Finding a target band gap among crystals of space group R32

Among 8 crystals of space group R32, we look for a band gap of 1.18 eV. A deviation of up to 0.20 eV is accepted. Candidates are calculated one by one with vdW-DF-cx, using SIESTA 5.4.2. Each candidate's volume per atom has been calculated before. The values are listed below.

| candidate | volume per atom (Å³) |
|---|---|
| YScO3 | 12.964 |
| Ag5Sn | 18.139 |
| LaYAl2O6 | 10.614 |
| YAlO3 | 11.467 |
| LaYAl2S6 | 19.866 |
| LaYAl2Se6 | 23.280 |
| In5Sn | 26.916 |
| Au5Sn | 18.066 |

Earlier results for crystals of space group R32 give a useful rule. A larger volume per atom mostly comes with a smaller band gap. So the volume per atom guides the choice. The first candidate is YScO3. Its band gap comes out at 4.39 eV. Since the result is too high, we choose a crystal with a larger volume per atom. This is LaYAl2Se6, at 23.280 Å³. Its result is 0.73 eV. The result is below the target. Next: a crystal with a smaller volume per atom, namely LaYAl2S6 (19.866 Å³). Result: 1.30 eV. This crystal meets the target of 1.18 eV. The search ends after three runs.